## Selection among crystals that contain aluminium by formation energy

A crystal is sought among 12 crystals that contain aluminium whose formation energy lies within 0.0400 eV/atom of -0.4772 eV/atom. The candidates are calculated in turn with PET-OMAD-S, run in UPET 0.3.1.

The volume per atom of each candidate is known from earlier calculations and is listed below.

```
candidate          volume per atom (Å³)
Al3InBi3As (Cm)                    30.7
Al4RuMo (Cmmm)                     14.3
AlGa3In2N6 (P3m1)                  12.6
Ta3Al5 (P4/mmm)                    16.0
Zr4AlPb (P-6m2)                    21.2
AlGaInP3 (Imm2)                    21.9
Sc2Al3InN6 (Cm)                    10.1
AlGa7P8 (P3m1)                     20.2
Nb6AlSb (Pm-3)                     17.6
Y3AlN4 (P3m1)                      15.8
Li4AlAu2Pb (R3m)                   16.3
AlAu2 (I4/mmm)                     16.1
```

Earlier results for crystals that contain aluminium show that those with a larger volume per atom mostly have a higher formation energy. This guides the choice of candidates.

For Sc2Al3InN6, chosen first, the result is -1.2162 eV/atom. A candidate with a larger volume per atom should bring the value up. The next one is AlGa7P8, whose volume per atom is 20.2 Å³, and it gives -0.4170 eV/atom. From a linear estimate, the target corresponds to a volume per atom of roughly 19.4 Å³. We therefore calculate Nb6AlSb, whose volume per atom of 17.6 Å³ is nearest to this, and obtain -0.2569 eV/atom. The rule of thumb fails for Nb6AlSb, whose result moved away from the target. The volume per atom is a guide, not a complete description, and further candidates are needed. Since the value exceeds the target, we turn to a crystal with a smaller volume per atom, Al4RuMo (14.3 Å³). Its result is -0.3719 eV/atom. A linear estimate places the target near a volume per atom of 11.3 Å³. The next candidate is AlGa3In2N6 (12.6 Å³), the closest of those remaining, with a result of -0.4834 eV/atom. With a result this close to -0.4772 eV/atom, this crystal is the one looked for, and the search is complete.